## A search among single layers for a prescribed ionisation energy

The task is to identify which of 10 single layers has an ionisation energy of 5.347 eV, within 0.050 eV. The ionisation energy is calculated with PBE in the unnamed code, one candidate at a time. The band gap of each candidate is known from earlier calculations and is listed below.

```
candidate	band gap (eV)
NiCl2	1.2
FeAu2SiS4	0.3
MgMnZn2Cl8	2.1
Bi4Te3Se3	0.9
NbReS4	1.2
CrClO	0.7
MgAu2SiS4	2.0
SiS2	3.4
Ti2PtSe3S3	0.1
MgCl2	6.0
```

For single layers, earlier results indicate that the ionisation energy is mostly higher where the band gap is larger. This trend is used to choose the next candidate.

MgCl2 is calculated first. Its ionisation energy is 8.292 eV.

As the result exceeds the target, the next candidate should have a smaller band gap. CrClO, at 0.7 eV, is chosen and yields 5.756 eV.

Since the result is too high, the search moves to a smaller band gap. The candidate Ti2PtSe3S3, whose band gap is 0.1 eV, gives 5.378 eV.

This crystal therefore meets the target of 5.347 eV, and the search concludes after three runs.